## A screen of crystals of space group Pc by shear modulus

Among 9 crystals of space group Pc, the search looks for one with a shear modulus of 59.7 GPa (within 3.0 GPa). Each candidate is calculated separately with PET-OMat-S in UPET. The table below lists the mean nearest-neighbour distance of each candidate, taken from earlier calculations.

| candidate | mean nearest-neighbour distance (Å) |
|---|---|
| Li2AlGaTe4 | 2.68 |
| La2ZnAg2Sn | 2.86 |
| CsRbBr8 | 2.76 |
| Mg2SiGeN4 | 1.85 |
| ZrHf2BCN | 2.30 |
| La2ZnCu2Sn | 2.68 |
| HfVS4 | 2.42 |
| Li2AlGaSe4 | 2.46 |
| Nb4SbAsN2 | 2.28 |

Within crystals of space group Pc, previous results show an opposite trend between the two properties: as the mean nearest-neighbour distance increases, the shear modulus mostly decreases. The next candidate is chosen with this in mind. The first candidate is CsRbBr8, and its shear modulus comes out as 2.2 GPa. That is below the target. The next candidate therefore has a smaller mean nearest-neighbour distance: HfVS4, at 2.42 Å, which gives 37.8 GPa. Drawing a straight line through the last two points gives a mean nearest-neighbour distance of roughly 2.21 Å for the target, and the nearest remaining candidate, Nb4SbAsN2 (2.28 Å), yields 60.8 GPa. It matches the target of 59.7 GPa, so the search ends here.